### Searching among crystals of space group P-3m1 for a crystal with a chosen bulk modulus

Which of 12 crystals of space group P-3m1 has a bulk modulus of 175 GPa, to within 3 GPa? The bulk modulus is calculated for one candidate after another with PBEsol in GPAW. Listed here is mean nearest-neighbour distance for the candidates, as found in earlier calculations.

```
candidate,mean nearest-neighbour distance (Å)
KTlCl2,3.126
SiSn,2.532
LiIrS2,2.445
ZnPb2Te2S,2.901
Pb6SeS5,2.956
Sr3SeO2,2.695
TiAlWC,2.267
BaSi2,2.702
Ba2SrSi6,2.684
Al3Cu,2.647
Rb2ZnNiCl6,2.602
CaCd2Sb2,2.923
```

For crystals of space group P-3m1, earlier results indicate that bulk modulus mostly falls where mean nearest-neighbour distance is larger. The search uses this to pick candidates. For the first candidate, Ba2SrSi6, the bulk modulus comes out at 59 GPa. Since the result is too low, TiAlWC is chosen next for its smaller mean nearest-neighbour distance of 2.267 Å, and it gives 174 GPa. That matches 175 GPa closely enough, so the search stops after two runs.